Which share of Si replaced by Ge gives Si3SnO8 (C2) a band gap of 3.7 eV, within 0.1 eV? Runs with WC in GPAW 26.7.0 are carried out until this is settled. All structures were first relaxed with r2SCAN, and the calculations were then performed on them. Only the settings 0, 33.3, 66.7 and 100 % can be used in the calculations.

The first run, at 33.3 %, gives 3.3 eV.

The result falls short of the target. With only one run, the direction is not yet known, so 0 % is tried next, giving 3.6 eV.

Since this is within the tolerance, the search is complete.